This page records a search among 9 crystals that contain oxygen for a band gap of 3.6 eV, within 0.1 eV. Each candidate is calculated in turn with r2SCAN+D3(BJ) in the unnamed code. All structures had been relaxed beforehand, with HSE06. The mean atomic mass is already known for each candidate and is listed below.

```
candidate     structure  mean atomic mass (u)
AlInCu2O4          P2/m                 41.61
ScGa2InO6          Imm2                 39.52
Sc3Ga4InO12        C2/m                 36.03
AlGaCu2O4          P2/m                 35.97
Al2GaInCu4O8       C2/m                 38.79
GaInO3         P6_3/mmc                 46.51
LaZnPO           P4/nmm                 62.82
ScGaO3         P6_3/mmc                 32.54
ScGa4In3O12        C2/m                 43.01
```

Previous calculations on crystals that contain oxygen mostly show a smaller band gap for those with a higher mean atomic mass. The search was guided accordingly.

1. LaZnPO is calculated first, and its band gap comes out as 1.0 eV.
2. With the result below the target, Sc3Ga4InO12 is calculated next, as its mean atomic mass of 36.03 u is lower. This yields 3.3 eV.
3. Fitting a straight line to the last two results gives a mean atomic mass of about 32.54 u. So ScGaO3 is next, at 32.54 u. Its result is 3.5 eV.

Since the result lies within the tolerance of the target, the search among the crystals is ended here, after three runs.